Reaching a target maximum zone-centre phonon frequency without LO shift in LiGaMo2O8 (P-1) by varying the biaxial strain in the (010) plane

This study searches for the biaxial strain in the (010) plane that brings the maximum zone-centre phonon frequency without LO shift of LiGaMo2O8 (P-1) to 980.7 cm⁻¹, to within 0.5 cm⁻¹, using PBEsol calculations in the unnamed code. Only the settings -3.6, -2.4, -1.2 and 0 % were available for the runs.

At −3.6 %, the first calculation gives a value of 984.5 cm⁻¹. The opening run sat at one end of the available settings, and the value it produced was too high. The remaining candidates all lie on one side, so −2.4 % comes next. Its result is 980.5 cm⁻¹. Since this falls within the tolerance, the search is finished. An interpolation between the calculated points places the exact value of 980.7 cm⁻¹ at about −2.46 %.